Finding the wanted effective hole mass among crystals that contain indium

The task is to find, among 12 crystals that contain indium, one whose effective hole mass is 1.423 mₑ, within 0.050 mₑ. I calculate candidates one by one with PBE in SIESTA.

Earlier calculations give the minimum direct gap for each candidate, listed below.

```
candidate             minimum direct gap (eV)
Ga5In2P7 (R3m)                          0.797
Al3Ga2In2As7 (I-4m2)                    0.504
Sc2GaInO6 (P-3m1)                       1.922
AlGa5In2N8 (Cm)                         1.028
Sc3In2N5 (R-3m)                         1.859
AlGaInP3 (Cm)                           1.512
GaIn2P3 (Cc)                            0.753
AlGaInAs3 (Imm2)                        0.397
YSc6InN8 (C2/m)                         0.406
YSc3InN5 (R3m)                          1.347
InCu7O4 (C2/m)                          0.644
AlInO3 (P6_3/mmc)                       2.295
```

The choice follows a trend from earlier results for crystals that contain indium: a larger minimum direct gap mostly comes with a larger effective hole mass.

First comes Sc3In2N5. Its effective hole mass is 0.418 mₑ.

The result falls short, so a crystal with a larger minimum direct gap comes next. For AlInO3 (2.295 eV) I get 1.440 mₑ.

It falls within the tolerance, so this crystal is the one, found after two runs.